There are 11 crystals of space group Pmma to choose from. The target is a maximum zone-centre phonon frequency without LO shift of 977.8 cm⁻¹, with a tolerance of 10.0 cm⁻¹. The candidates are calculated one after another with r2SCAN in VASP 6.6.1.

Earlier calculations provide the mean nearest-neighbour distance of all candidates. These values are listed below.

| candidate | mean nearest-neighbour distance (Å) |
|---|---|
| VPt | 2.67 |
| PtMo | 2.73 |
| TiPd | 2.73 |
| HfWO5 | 1.91 |
| MgPb | 3.21 |
| SiGe | 2.39 |
| NbPt | 2.78 |
| SiSn | 2.52 |
| NiMo | 2.58 |
| TiIr | 2.66 |
| TaPt | 2.79 |

Earlier results for crystals of space group Pmma show a trend. Those with a larger mean nearest-neighbour distance mostly have a lower maximum zone-centre phonon frequency without LO shift. We use this to guide the choice.

The first candidate is TaPt. Its maximum zone-centre phonon frequency without LO shift comes out as 176.2 cm⁻¹.

This is too low. The next choice is HfWO5, which has a smaller mean nearest-neighbour distance of 1.91 Å. Its result is 977.8 cm⁻¹.

HfWO5 gives 977.8 cm⁻¹, which is close enough to 977.8 cm⁻¹. The whole search used two runs.